This section searches 13 crystals that contain chlorine for one whose density is 3.72 g/cm³, within 0.20 g/cm³. Each candidate is calculated in turn with PET-OMat-S in UPET 0.3.1. Each candidate's mean atomic mass is known beforehand and is shown in the following table.

| candidate | structure | mean atomic mass (u) |
|---|---|---|
| CdCl2 | Pbcn | 61.10 |
| ScAlBr4Cl2 | P-1 | 57.81 |
| CuAg2Br2Cl | P3m1 | 79.09 |
| TlCl | CsCl type | 119.91 |
| Na6ICl5 | Cmmm | 36.84 |
| VCl | rock salt | 43.20 |
| NaLi2AgCl4 | R3m | 35.82 |
| CdHSCl | P6_3mc | 45.23 |
| Rb5H4Cl | I4/mmm | 46.68 |
| Hg2BiCl | R3m | 161.40 |
| RbKInCuCl6 | F-43m | 51.56 |
| Cs2BrCl | C2/m | 95.29 |
| PbBiClO2 | Cmcm | 96.73 |

In earlier results for crystals that contain chlorine, a higher density is mostly found together with a higher mean atomic mass. This helps in picking the next candidate. The first result is that of CdHSCl: 3.32 g/cm³. This is below the target, and RbKInCuCl6 is chosen next for its higher mean atomic mass of 51.56 u. It yields 3.23 g/cm³. With RbKInCuCl6, the result moved in the wrong direction, so the mean atomic mass does not fully determine the outcome. The search continues from here. With the value too low, a candidate with a higher mean atomic mass follows. CdCl2, whose mean atomic mass is 61.10 u, gives 3.96 g/cm³. A straight line through the last two results puts the target at a mean atomic mass of about 57.96 u. Of the candidates left, ScAlBr4Cl2 comes nearest (57.81 u), and it gives 3.60 g/cm³. With this, the search has found the crystal it was looking for after four runs.